## Biaxial strain in the (010) plane as a control on the band gap of AlIn3N4 (Cm)

At which biaxial strain in the (010) plane would the band gap of AlIn3N4 (Cm) come to 0.945 eV, within 0.010 eV? We answered this with r2SCAN runs in VASP 6.6.1. The available runs covered -2.25, -1.5, -0.75 and 0 % and no other settings.

Starting at 0 %, we obtained 0.747 eV. Because the first run, at an extreme setting, already gave a value that was too low, the search could only move in one direction. -0.75 % came next and gave 0.833 eV. Following a straight line through the previous two runs to about -1.73 %, we ran at the nearest setting, -1.5 %, and obtained 0.916 eV. The change was in the right direction but too small, so we went on to -2.25 %, which gave 0.943 eV. This was within the tolerance, and the search ended after four runs.